# Locating a desired density among crystals that contain vanadium

Here the aim was a density of 4.80 g/cm³, within 0.10 g/cm³, among 9 crystals that contain vanadium. Each candidate was calculated in turn at the PET-OMat-S level in UPET 0.3.1. Each candidate's mean atomic mass, known in advance, appears in the table below.

| candidate | mean atomic mass (u) |
|---|---|
| VPO4 (I-4) | 24 |
| CaV4Cu3O12 (Im-3) | 31 |
| NbVO5 (Cm) | 32 |
| VCo2Si6 (P-3m1) | 37 |
| VSe (WC type) | 65 |
| HfNbVIrO8 (Pmmm) | 54 |
| TiVMn2O6 (R3) | 30 |
| VCu4O4 (I-4) | 41 |
| VMnAs2 (P-3m1) | 64 |

In earlier results for crystals that contain vanadium, those with a higher mean atomic mass were mostly found to have a higher density, and the candidates were selected accordingly.

We began with NbVO5, whose density comes out as 3.85 g/cm³.

Being too low, the value calls for a higher mean atomic mass. For VCo2Si6, with 37 u, the result is 4.55 g/cm³.

From the last two results, a straight line meets the target at a mean atomic mass of roughly 39 u. Among those left, VCu4O4 is nearest with 41 u, and its result is 5.84 g/cm³.

With the results in hand and the search rule applied, the wanted crystal is expected to have a mean atomic mass between 37 u and 41 u. Among the candidates not yet tried, none lies in that range, and the search therefore ends here. The closest value was found for VCo2Si6, namely 4.55 g/cm³.